Among 13 crystals that contain antimony, we look for an effective electron mass of 0.160 mₑ within 0.010 mₑ. Candidates are run one after another with r2SCAN+D4 in the unnamed plane-wave code. For each candidate, the minimum direct gap from earlier calculations is as follows.

| candidate | structure | minimum direct gap (eV) |
|---|---|---|
| Sb2Te3 | R-3m | 0.347 |
| BiSbSe3 | R3m | 0.437 |
| Al5Ga3Sb4As4 | Cm | 0.396 |
| MgSbSe3 | R-3 | 1.595 |
| CaMg2Sb2 | P-3m1 | 2.044 |
| Al4BiSbAs2 | R3m | 0.350 |
| Al4SbAs2P | R3m | 1.264 |
| Al4SbAs3 | Cm | 1.558 |
| Al2GaSbAs2 | P3m1 | 0.437 |
| Li4CuAgSb2 | R3m | 0.918 |
| Bi3SbTe3Se3 | R3m | 0.549 |
| Al2Ga3SbAs4 | R3m | 0.474 |
| GaAlSb2 | Pmn2_1 | 1.220 |

Guiding the search is a trend seen earlier in crystals that contain antimony, whose members with a larger minimum direct gap mostly show a larger effective electron mass.

1. For Al4SbAs3, the first candidate, the result is 0.247 mₑ.
2. Above target, so we choose a smaller minimum direct gap. GaAlSb2 (1.220 eV) gives 0.164 mₑ.

With this result, the crystal that was looked for is found after two runs.